Candidates among crystals of space group Cm that contain arsenic for a specified band gap

I search 9 crystals of space group Cm that contain arsenic for a band gap of 0.6 eV ± 0.1 eV, calculating one candidate after another with LDA in GPAW. Before these calculations, all structures were relaxed with r2SCAN. The mean atomic mass is already known for each candidate, as listed below.

```
candidate	mean atomic mass (u)
Ga3SbAs2	80.1
In3SbAs2	102.7
AlGa2As3	65.2
Al3Ga3SbAs3P2	58.2
Ga3InSbAs3	83.8
Ga8AsP7	53.1
Al3SbAs2	58.8
AlGa2In2AsP4	59.5
Al3GaIn2Sb2As4	77.0
```

Guide for the choice: in earlier results for crystals of space group Cm that contain arsenic, crystals with a higher mean atomic mass have mostly had a smaller band gap.

Starting with In3SbAs2, I obtain 0.0 eV. The result is below the target. Next is Ga3InSbAs3, whose mean atomic mass is lower at 83.8 u. It gives 0.0 eV. Too low. I pick AlGa2In2AsP4, with a lower mean atomic mass of 59.5 u, and get 0.9 eV. Drawing a straight line through the last two points, I expect the target at a mean atomic mass of roughly 67.6 u. I pick AlGa2As3 (65.2 u) and get 0.6 eV. That puts it within the tolerance of the target, so this is the crystal sought, found after four runs.